The goal is a transverse speed of sound of 2.59 km/s, to within 0.02 km/s, among 12 crystals of space group Amm2 that contain sulfur. Candidates are calculated one after another with PET-OMAD-S in UPET. The volume per atom of each candidate is known from earlier calculations:

| candidate | volume per atom (Å³) |
|---|---|
| K5PS4Cl2 | 30.01 |
| Li2Nb3TeS6 | 19.19 |
| CsK5S6 | 30.96 |
| Mg3ZnTeSe2S | 25.80 |
| Zn2CdHg5Se4S4 | 25.18 |
| RbNbS3 | 23.52 |
| ZnCd3TeSe2S | 27.15 |
| Nb3Cu2TeS6 | 18.26 |
| Cd4TeSeS2 | 27.78 |
| Zn4TeSe2S | 22.92 |
| Cd4SeS3 | 25.55 |
| Zn4Te2SeS | 24.25 |

The volume per atom serves as a guide here, since earlier results for crystals of space group Amm2 that contain sulfur show that a larger volume per atom mostly comes with a lower transverse speed of sound.

Mg3ZnTeSe2S comes first and gives 2.07 km/s. Since that is too low, Li2Nb3TeS6, with a smaller volume per atom of 19.19 Å³, is next. Result: 2.24 km/s. Below the target. Next is Nb3Cu2TeS6, whose volume per atom is smaller at 18.26 Å³, with a result of 2.58 km/s. This crystal matches the target value 2.59 km/s, so the search stops after three runs.